Selection from crystals of space group Fm-3m by effective hole mass

Among 9 crystals of space group Fm-3m, a crystal with an effective hole mass of 0.36 mₑ within 0.05 mₑ is sought. The candidates are calculated one after another with PBE in Quantum ESPRESSO. Values of the band gap are available from earlier calculations for all candidates and are collected in the table below.

\begin{tabular}{lr}
\hline
candidate & band gap (eV) \\
\hline
Ba2NbBiO6 & 2.27 \\
Ca2TiPbO6 & 1.99 \\
Sr2HfTiO6 & 2.53 \\
MgMoPb2O6 & 1.74 \\
Cs2CaHgF6 & 3.27 \\
K3MoI6 & 1.44 \\
TaPb2BiO6 & 0.74 \\
Li3Sb & 0.71 \\
Ba2SbPO6 & 1.90 \\
\hline
\end{tabular}

Among crystals of space group Fm-3m, a larger band gap has been found in earlier results to go mostly with a larger effective hole mass, and the selection was guided accordingly. A value of 0.29 mₑ is found for the first candidate, Li3Sb. To raise the result, a crystal with a larger band gap is selected: TaPb2BiO6 (0.74 eV). Its calculation yields 0.34 mₑ. The target of 0.36 mₑ is reached within the tolerance, and the search was completed after two runs with this crystal.